# Which of the crystals of the CsCl type has the volume per atom I am after

Question for this entry: which of the 11 crystals of the CsCl type reaches a volume per atom of 20.60 Å³ (within 1.00 Å³)? Each candidate gets its own HSE06 calculation in VASP.

The mean atomic mass is already known for every candidate and is listed below.

```
candidate  mean atomic mass (u)
BaTe                        132
NaH                          12
TiSe                         63
CsAu                        165
PbS                         120
AgCl                         72
MgB                          18
SnTe                        123
SnSe                         99
GaF                          44
ZnO                          41
```

Earlier results for crystals of the CsCl type show that those with a higher mean atomic mass mostly have a larger volume per atom. I use this to choose the next candidate.

First run: ZnO, with a volume per atom of 9.31 Å³.

Too low. I moved to SnSe, whose mean atomic mass is higher (99 u), and got 24.62 Å³.

The last two results point, along a straight line, to a mean atomic mass near 84 u. I ran AgCl, whose mean atomic mass is 72 u, and got 20.10 Å³.

This is within tolerance, so the search ends here after three runs.